## The mean nearest-neighbour distance of Fe4Co5Ni (P4/mmm) as a function of strain along [100] under uniaxial stress

At which strain along [100] under uniaxial stress does the mean nearest-neighbour distance of Fe4Co5Ni (P4/mmm) come to 2.4019 Å, within 0.0004 Å? We answer this with PBEsol calculations in VASP 6.6.1. Calculations are available only at -3, -1.5, 0, +1.5 and +3 %.

The first run, at -1.5 %, gives 2.3975 Å. The value so far is too low. Since stretching a crystal usually moves its atoms apart, the next run used +1.5 %, which gave 2.4018 Å. With this, the search for 2.4019 Å is complete after two runs.